The aim is to find the share of Si replaced by Sn at which MgSiN2 (P3m1) has a lattice parameter c of 5.2621 Å, to within 0.0100 Å. Calculations use r2SCAN in the unnamed code. The available settings are 0, 25, 50, 75 and 100 %. No other settings can be run.

We start at 100 %. The result is 5.5342 Å. The first run used a setting at one end of the range. Its result was too high. Only settings on one side remain, so the next run uses 50 %. It gives 5.3672 Å.

Drawing a straight line through the last two results gives about 19 %. At 25 %, the nearest setting, the result is 5.3144 Å. From a straight line through the last two points, the target lies at about 0 %. The run at 0 % gives 5.2563 Å. The result meets the target of 5.2621 Å within the tolerance. The search ends after four runs.